The task is to find the pressure that brings the lattice parameter a of Cd3Te2S (Cm) to 19.087 Å, within 0.010 Å. Each run is a calculation with PET-MAD-S 1.6+D3(BJ) in UPET 0.3.1. Runs are possible at 0, 0.5, 1 and 2 GPa, and at no other setting.

The first setting is 0 GPa. It gives 19.355 Å.

So far the result is too high. It is known that pressure usually shortens the lattice parameters. The search therefore moves to 1 GPa. The value there is 19.212 Å.

Drawing a straight line through the last two points, we expect the target near 1.87 GPa. The run at 2 GPa, the nearest setting, gives 19.083 Å.

This lies within the tolerance of the target, so the search ends.